## Which share of B replaced by Ga gives AlB3N4 (Amm2) the wanted mean nearest-neighbour distance

This search finds the share of B replaced by Ga that gives AlB3N4 (Amm2) a mean nearest-neighbour distance of 1.9064 Å, within 0.0200 Å. Each run is a PBEsol calculation in VASP. Only the settings 0, 33.3, 66.7 and 100 % can be computed.

Starting at 66.7 %, the value is 1.7420 Å. Below the target, and with one run the way to go is unclear. The run at 33.3 % gives 1.6925 Å. The last step went the wrong way. The next run, on the other side at 100 %, gives 1.9183 Å. The value falls within the tolerance, and no further runs are needed. Exactly 1.9064 Å would follow at about 97.8 %, by interpolation between the runs.